## A search over strain along [010] under uniaxial stress for a given band gap in ScAl2GaN4 (Pm)

The aim here is a band gap of 2.92 eV for ScAl2GaN4 (Pm), accurate to 0.01 eV, and the setting to vary is the strain along [010] under uniaxial stress. All runs use PBEsol in Quantum ESPRESSO. It is worth stating the constraint explicitly: the only settings available for runs are 0, +0.75, +1.5 and +2.25 %.

A first run at +2.25 % yields 2.87 eV.

The first run used a setting at one end of the available range, and its value came out too low. Only settings on one side remain, so the next run uses +0.75 %. It gives 2.96 eV.

Treating the last two runs as lying on a straight line, the target falls at about +1.42 %. At +1.5 %, the nearest available setting, we find 2.91 eV.

The result is close enough to the target of 2.92 eV, and no further runs are needed.